The question here is which of 13 crystals of three elements has a formation energy of -1.94 eV/atom, within 0.09 eV/atom. We calculate the formation energy one candidate at a time, with PBEsol in Quantum ESPRESSO 7.5.

The table below lists the mean nearest-neighbour distance of each candidate, taken from earlier calculations.

| candidate | structure | mean nearest-neighbour distance (Å) |
|---|---|---|
| Ti4Al3Cu | I4/mmm | 2.76 |
| Ta2AlCu | Pmmm | 2.75 |
| TiHgO3 | R-3c | 2.03 |
| Al5Rh4Ru | P4/m | 2.55 |
| HfPtSi | half-Heusler | 2.62 |
| SiGeO4 | Cmmm | 1.81 |
| GeSn2Pb | P3m1 | 2.72 |
| TaAlO4 | I-4m2 | 1.94 |
| CoRu3Si8 | Pm-3m | 2.32 |
| Hf4BC3 | Pm-3m | 2.32 |
| Al2Co2Cu | R3m | 2.47 |
| Ti2SiGe | Pmmm | 2.62 |
| MgNiO2 | R-3m | 2.09 |

Among crystals of three elements, a larger mean nearest-neighbour distance has mostly gone with a higher formation energy in earlier results, and the search uses this to choose candidates.

For CoRu3Si8, the first candidate, we get -0.37 eV/atom. Too high, so we pick a candidate with a smaller mean nearest-neighbour distance. SiGeO4 has 1.81 Å and gives -2.25 eV/atom. Drawing a straight line through the two latest results, we expect the target near a mean nearest-neighbour distance of 1.89 Å. The closest remaining candidate is TaAlO4 (1.94 Å), which gives -2.94 eV/atom. The rule of thumb did not hold for TaAlO4, whose result moved away from the target. So mean nearest-neighbour distance alone does not decide it. We need to go up, so we try MgNiO2, whose mean nearest-neighbour distance of 2.09 Å is larger. The calculation gives -1.67 eV/atom. From the last two results, a linear estimate gives a mean nearest-neighbour distance of about 2.06 Å. TiHgO3, at 2.03 Å, is the closest remaining candidate, and the calculation gives -1.96 eV/atom. The result lies within the tolerance, which makes this crystal the answer.